The goal is to find which of 12 boron-doped crystals has a change in volume per atom of 0.58 %, within 0.10 %. The change in volume per atom is calculated with PBE in VASP 6.6.1, one candidate at a time. Earlier calculations provide the distance to the site's neighbours of all candidates. These values are listed below.

\begin{tabular}{lrrr}
\hline
candidate & crystal structure & defect & mean distance to neighbours (Å) \\
\hline
Si5Ge2SnC4 & P3m1 & B-doped, cell of 36 atoms & 2.05 \\
ScZr3N4 & Pm-3m & B-doped, cell of 32 atoms & 2.30 \\
ZrHfCN & R3m & B-doped, cell of 28 atoms & 2.33 \\
Si3C & P3m1 & B-doped, cell of 32 atoms & 1.97 \\
Zr3HfN4 & P-6m2 & B-doped, cell of 32 atoms & 2.32 \\
Zr2CN & P-3m1 & B-doped, cell of 36 atoms & 2.37 \\
MgC2 & I4/mmm & B-doped, cell of 24 atoms & 1.38 \\
Zn6SeS5 & P3m1 & B-doped, cell of 36 atoms & 1.99 \\
BaHgGeSe4 & Ama2 & B-doped, cell of 28 atoms & 2.08 \\
TaNbN2 & P-6m2 & B-doped, cell of 36 atoms & 2.22 \\
MgSiO3 & Imm2 & B-doped, cell of 30 atoms & 1.84 \\
SiC & Cm & B-doped, cell of 30 atoms & 1.91 \\
\hline
\end{tabular}

The choice of candidate follows earlier results. For boron-doped crystals, the distance to the site's neighbours and the change in volume per atom mostly rise together. I started with B-doped ZrHfCN. The calculation gives 0.82 %. This result is too high. So the next candidate should have a smaller distance to the site's neighbours. I chose B-doped ScZr3N4, with a distance to the site's neighbours of 2.30 Å. It gives 1.30 %. With B-doped ScZr3N4, the search moved in the wrong direction. This goes against the rule of thumb. Other things besides the distance to the site's neighbours must matter. The next step follows. Since the value is too high, the search moves to a smaller distance to the site's neighbours. The next candidate is B-doped BaHgGeSe4, with 2.08 Å. It gives -1.96 %. From the last two results, a straight line points to a distance to the site's neighbours near 2.25 Å. Among those left, B-doped TaNbN2 has the closest value, 2.22 Å. The calculation gives 0.62 %. The target of 0.58 % is met within the tolerance. The search over crystals took four runs.